Runs with PBE in SIESTA determine at which biaxial strain in the (110) plane the minimum optical phonon frequency of Ca2OsH6 (Fm-3m) comes to 163.31 cm⁻¹, within 0.10 cm⁻¹. Results can be obtained for -1, 0, +1 and +2 %, but not for intermediate or other settings.

At 0 %, the first run yields 162.93 cm⁻¹. Since the value is too low and one point gives no direction, +2 % is tried next, giving 147.47 cm⁻¹.

That step led away from the target. Reversing to -1 % gives 163.27 cm⁻¹. This is within tolerance of the target, 163.31 cm⁻¹, and the search ends after three runs.